For GaP (wurtzite), we want the biaxial strain in the (10-10) plane that gives a maximum zone-centre phonon frequency without LO shift of 349.4 cm⁻¹ within 2.0 cm⁻¹. Calculations with PBEsol in VASP 6.6.1 settle this. Runs are possible only at the following settings: -2, -1, 0, +1 and +2 %.

Starting at -1 %, we get 375.9 cm⁻¹. The value is above the target. Since one run gives no direction, we try 0 % next, which gives 366.4 cm⁻¹. A straight line through the last two runs reaches the target at about +1.8 %. The nearest available setting is +2 %, which gives 349.5 cm⁻¹. This result is close enough to 349.4 cm⁻¹, so we stop here.